Out of 11 crystals that contain palladium, we want one whose mean nearest-neighbour distance comes to 2.8005 Å, with a tolerance of 0.0080 Å. The mean nearest-neighbour distance is computed with LDA in ABINIT, one candidate after another. The following table gives the known mean atomic mass for each candidate.

```
candidate	mean atomic mass (u)
ZrPd2 (I4/mmm)	101.4
YPdBi (half-Heusler)	134.8
TiAlPd2 (Heusler)	71.9
CaPd2As2 (I4/mmm)	80.6
Pd6SnPb (Fm-3m)	120.6
ScPd (CsCl type)	75.7
CuPdSb2 (P-3m1)	103.4
CaPd5 (P6/mmm)	95.4
LiScPd2 (P4/mmm)	66.2
SrPd5 (P6/mmm)	103.3
LiPd (CsCl type)	56.7
```

Within crystals that contain palladium, earlier results link the two properties. Crystals with a higher mean atomic mass mostly have a larger mean nearest-neighbour distance, and we pick the next candidate with this in mind.

The first candidate is ZrPd2, and its mean nearest-neighbour distance comes out as 2.7708 Å.

Too low. We pick SrPd5, whose mean atomic mass is higher at 103.3 u, and obtain 2.7150 Å.

The result for SrPd5 breaks the rule of thumb, a reminder that the mean atomic mass is not the only factor. The search continues. Since the result is too low, the next candidate should have a higher mean atomic mass. We take Pd6SnPb (120.6 u) and get 2.8075 Å.

That matches the target within the tolerance, and the search ends with this crystal.